Using Quantum ESPRESSO 7.5 with AM05, we search for the biaxial strain in the (010) plane that brings the minimum direct gap of CaSO4 (Cmcm) to 6.72 eV within 0.01 eV. All crystal structures had been relaxed with PBEsol prior to these calculations. Calculations are available only at -4.5, -3, -1.5 and 0 %.

Starting at -1.5 % gives 6.80 eV. Too high, but the trend is not yet known. A second run at 0 % yields 6.72 eV. The result lies within tolerance, so the search stops after two runs.